### Finding a match in basal-plane thermal expansion coefficient at 300 K among crystals of the NiAs type

The question is which of 10 crystals of the NiAs type has a basal-plane thermal expansion coefficient at 300 K of 14.4 ×10⁻⁶/K, within 0.4 ×10⁻⁶/K. I calculated the basal-plane thermal expansion coefficient at 300 K with PBEsol in Quantum ESPRESSO, one candidate at a time. Here is the shear modulus for each candidate, taken from earlier calculations:

| candidate | shear modulus (GPa) |
|---|---|
| AuSn | 23.7 |
| NbC | 147.9 |
| AlAg | 30.6 |
| VP | 114.5 |
| MoP | 156.8 |
| AlRh | 75.3 |
| TiS | 104.8 |
| VAs | 89.9 |
| PdTe | 24.0 |
| RhTe | 39.9 |

For crystals of the NiAs type, earlier results suggest that those with a higher shear modulus mostly have a smaller basal-plane thermal expansion coefficient at 300 K. That helps narrow down which candidate to try. Starting with AlAg, the calculated basal-plane thermal expansion coefficient at 300 K is 19.9 ×10⁻⁶/K. Too high. Moving to a higher shear modulus, the next candidate is VAs (89.9 GPa), which gives 12.4 ×10⁻⁶/K. Going by a straight line through the last two results, the target sits at roughly 74.1 GPa in shear modulus. Next is AlRh (75.3 GPa), the closest match left, at 13.2 ×10⁻⁶/K. The linear estimate from the last two results is a shear modulus of about 53.4 GPa. RhTe comes closest among those left, with 39.9 GPa, and gives 14.4 ×10⁻⁶/K. It's within the tolerance, so this is the one. Total: four runs.